**Share of In replaced by Al as a control on the estimated Vickers hardness of In4SbAsP2 (Pmm2)**

This search looks for the share of In replaced by Al that brings the estimated Vickers hardness of In4SbAsP2 (Pmm2) to 4.71 GPa within 0.10 GPa. All runs use PET-MAD-S 1.6+D3(BJ) in UPET 0.3.1. Only the settings 0, 25, 50, 75 and 100 % were available for the runs.

Starting at 0 %, the calculation gives 3.86 GPa. With the first setting already at the limit of the range and its result too low, every remaining candidate lies on one side. Next in line is 50 %, with a result of 4.77 GPa.

Here the target of 4.71 GPa is met within the tolerance, after two runs in total. Exactly 4.71 GPa would, by interpolation between the runs, correspond to about 46.7 %.